**CaSe (rock salt): reaching a target minimum direct gap by varying the thickness of a film with (001) faces**

The aim is a minimum direct gap of 2.17 eV for CaSe (rock salt), within 0.01 eV, by changing the thickness of a film with (001) faces. Each setting was calculated with LDA, using CP2K 2026.2. The structures were not relaxed with the same method. That step had been done with r2SCAN beforehand. One thing to be aware of is that the setting cannot be varied freely. Runs are possible at 5.9, 8.8, 11.8 and 14.7 Å and at no other values.

At 5.9 Å, the starting point, the result is 2.35 eV. Starting at an extreme setting has a useful consequence here: the value was too high, so every remaining candidate lies on the same side. The next run used 8.8 Å and returned 2.17 eV. This is close enough to the target of 2.17 eV, and the search ends after two runs.